We want to find the share of C replaced by Ge at which the lattice parameter a of C (diamond) reaches 4.66 Å, within 0.10 Å. To answer this, we run calculations with PET-OMat-S in UPET. We can only run the calculations at 0, 12.5, 50, 87.5 and 100 %.

The search starts at 87.5 %, where the result is 5.47 Å. We are above the target but cannot yet tell which way to go, so we run at 50 % as well. This gives 4.60 Å.

The search stops here, with two runs in total, because this value matches 4.66 Å closely enough. An interpolation between the runs gives about 52.6 % as the setting for exactly 4.66 Å.